### Search for the biaxial strain in the (0001) plane that gives BN (P6_3/mmc) the wanted in-plane stress

Calculations with LDA (SIESTA 5.4.2) were used to establish which biaxial strain in the (0001) plane brings the in-plane stress of BN (P6_3/mmc) to 12.5 GPa, with a tolerance of 2.0 GPa. Runs are restricted to -2, -1, +1 and +2 %.

The first run, at -2 %, gives -26.0 GPa. Because more stretching needs more tensile stress, a result that is too low points to -1 % as the next setting. That run gives -12.4 GPa. A linear estimate from the last two points puts the target near +0.8 %, so the next run is at +1 %, the closest available setting. It yields 11.3 GPa. Thus +1 % is the setting sought, with 11.3 GPa, reached in three runs.